# Screening of crystals of two elements for a given maximum atomic spin moment

Which of 8 crystals of two elements reaches a maximum atomic spin moment of 2.158 μB, within 0.060 μB? We answer by computing candidates in turn with vdW-DF-C09 in SIESTA 5.4.2. All structures had been relaxed with PBE before these calculations.

Earlier calculations give the density of states near the Fermi level of each candidate, as listed below.

| candidate | DOS within 0.2 eV of the Fermi level (states/eV per atom) |
|---|---|
| FeMo2 (Fmmm) | 0.696 |
| CoPt (R-3m) | 1.126 |
| CoRh (R-3m) | 1.597 |
| Co6Pd (C2/m) | 1.137 |
| CoRu7 (Pmmm) | 1.219 |
| NiPt (R-3m) | 1.575 |
| FeNi (P4/mmm) | 0.637 |
| Co2Ru (CdI2 type) | 1.526 |

Among crystals of two elements, those with a higher density of states near the Fermi level mostly have a smaller maximum atomic spin moment, according to earlier results. The search uses this trend.

The first candidate is CoRh. Its maximum atomic spin moment comes out as 1.753 μB. The value lies below the target, so we move to a lower density of states near the Fermi level. CoRu7 has 1.219 states/eV per atom and gives 0.684 μB. Against the rule of thumb, CoRu7 increases the distance to the target. The density of states near the Fermi level is thus not all that counts. Since the value is below the target, we try FeNi, with a lower density of states near the Fermi level of 0.637 states/eV per atom. This gives 2.601 μB. By a linear estimate, the target corresponds to a density of states near the Fermi level of about 0.771 states/eV per atom. FeMo2, at 0.696 states/eV per atom, is the nearest remaining choice. It yields 2.198 μB. It matches 2.158 μB within the tolerance. The search ends after four runs.